A crystal with a surface energy of 1.699 J/m², to within 0.100 J/m², is to be found among 10 films with (10-10) faces that contain carbon. Each candidate is calculated in turn with PBEsol in VASP 6.6.1.

The following table lists the candidates together with their mean nearest-neighbour distance, taken from earlier calculations.

```
candidate       crystal structure    film  mean nearest-neighbour distance (Å)
Ta2C(10-10)             CdI2 type   5.4 Å                               2.1119
Ti3CN2(10-10)               P-3m1  10.4 Å                               2.0059
TaNb2C3(10-10)              P-3m1   5.4 Å                               2.0460
VAlC2(10-10)               P6_3mc   5.7 Å                               1.9485
ZrHfC2(10-10)                R-3m   4.7 Å                               2.1493
HfTiC2(10-10)                R-3m   5.5 Å                               2.0374
TiSiC2(10-10)              P6_3mc  14.0 Å                               1.9004
Hf2TaC3(10-10)              P-3m1  11.1 Å                               2.1676
ZrSiC2(10-10)              P6_3mc  11.4 Å                               1.9348
TiTaC2(10-10)                R-3m   5.4 Å                               2.0131
```

For films with (10-10) faces that contain carbon, earlier results indicate that the mean nearest-neighbour distance and the surface energy mostly rise together. Candidates were therefore chosen on this basis.

First, ZrHfC2(10-10) is calculated, giving a surface energy of 4.217 J/m². Since the value is too high, a candidate with a smaller mean nearest-neighbour distance is chosen. VAlC2(10-10) (1.9485 Å) gives 1.672 J/m². The target of 1.699 J/m² is matched within the tolerance by this crystal, and the search was closed after two runs.